Locating a target lattice parameter a for MgZnO2 (P3m1) by scanning the share of O replaced by F

At which share of O replaced by F does MgZnO2 (P3m1) attain a lattice parameter a of 3.2984 Å, within 0.0020 Å? PBE calculations in Quantum ESPRESSO 7.5 address this. Runs are available at 0, 5.56, 8.33 and 16.67 % and at no intermediate values.

The first run, at 5.56 %, gives 3.3155 Å. The value exceeds the target. Since a single run gives no direction, we try 8.33 % next, obtaining 3.3222 Å. Going back the other way to 0 % gives 3.2977 Å. Agreement with the target of 3.2984 Å is within the tolerance, which concludes the search after three runs. The interpolated setting for exactly 3.2984 Å is about 0.22 %.